Suppose we need a crystal with a density of 13.2 g/cm³, within 0.4 g/cm³, from a set of 14 crystals of space group P-3m1. Calculations with PBEsol in the unnamed plane-wave code are done for one candidate after another. The mean atomic mass of each candidate is already known and is listed below.

| candidate | mean atomic mass (u) |
|---|---|
| AlWN2 | 59.7 |
| LaYFe2O6 | 43.5 |
| IrMo | 144.1 |
| InAg | 111.3 |
| As2O3 | 39.6 |
| Rb4VGaF12 | 38.4 |
| SrSn2Sb2 | 113.7 |
| Ta4W5 | 182.6 |
| ZrTi2N3 | 38.2 |
| TaMo2C2N | 68.5 |
| In3Cu2 | 94.3 |
| LuGa2InO6 | 52.5 |
| TaNbN2 | 75.5 |
| ZrTa2C3 | 81.5 |

For crystals of space group P-3m1, a higher mean atomic mass mostly goes with a higher density, as earlier results show. We use this to choose among the candidates.

1. The search opens with LaYFe2O6, whose density is 5.6 g/cm³.
2. That falls short, so a crystal with a higher mean atomic mass is next. For SrSn2Sb2, with a mean atomic mass of 113.7 u, we find 5.8 g/cm³.
3. Since the result is too low, we move to Ta4W5, whose mean atomic mass of 182.6 u is higher. Its result is 18.5 g/cm³.
4. Joining the two most recent results by a straight line, the target should lie at a mean atomic mass of roughly 153.8 u. We therefore try IrMo (144.1 u) and obtain 16.2 g/cm³.

Here the search comes to an end without success. According to the guiding rule and the values computed so far, the wanted crystal should have a mean atomic mass from 113.7 u to 144.1 u, but no untried candidate lies in that range. The nearest result was that of IrMo, 16.2 g/cm³.